### Selection from films with (100) faces that contain tungsten by density of states near the Fermi level

This search looked among 12 films with (100) faces that contain tungsten for one with a density of states near the Fermi level of 0.821 states/eV per atom, within 0.020 states/eV per atom, calculating one candidate after another with PBEsol in Quantum ESPRESSO 7.5.

Each candidate's mean nearest-neighbour distance, known from previous calculations, is shown in the table below.

```
candidate,crystal structure,film,mean nearest-neighbour distance (Å)
WMoO4(100),Cmmm,7.0 Å,1.92
TaWN2(100),Pmn2_1,9.2 Å,1.97
TiNi4W(100),C2/m,11.6 Å,2.50
WMoC(100),Pca2_1,6.0 Å,2.06
W2Mo3(100),C2/m,19.2 Å,2.64
TaWO4(100),Cmmm,14.0 Å,1.97
Nb3W3S2O10(100),–,"10 Å, S at the surface",2.04
TaWMo(100),Fmm2,4.8 Å,2.53
HfWO4(100),Pmmm,7.6 Å,1.95
W2MoSi6(100),Fmmm,6.8 Å,2.54
Ir3Ru2W5(100),–,"11 Å, Ru at the surface",2.65
Ta3WN4(100),Imm2,5.8 Å,2.09
```

The candidates were ordered using earlier results for films with (100) faces that contain tungsten: in those, a larger mean nearest-neighbour distance mostly meant a higher density of states near the Fermi level.

The first candidate was W2MoSi6(100), with a density of states near the Fermi level of 0.689 states/eV per atom.

Since the value fell short of the target, Ir3Ru2W5(100), with its larger mean nearest-neighbour distance of 2.65 Å, was taken next, giving 0.823 states/eV per atom.

The crystal sought had been found, after two runs.